Dependence of the Drude plasma energy of Pt2Si (I4/mmm) on pressure

Calculations with PBEsol in VASP 6.6.1 are used to find the pressure at which Pt2Si (I4/mmm) has a Drude plasma energy of 7.243 eV, within 0.004 eV. No settings other than 0, 1.5, 3 and 6 GPa can be used for runs.

The initial calculation is performed at 0 GPa and yields 7.216 eV. 3 GPa was chosen next and gave 7.261 eV. It was selected because the first run, made at an extreme setting, gave a value that was too low, which leaves only the settings on one side. The last two runs, joined by a straight line, point to about 1.8 GPa. The nearest setting that can be used is 1.5 GPa, where 7.243 eV is found. The result is close enough to 7.243 eV, so the search is ended. In total, three runs were made.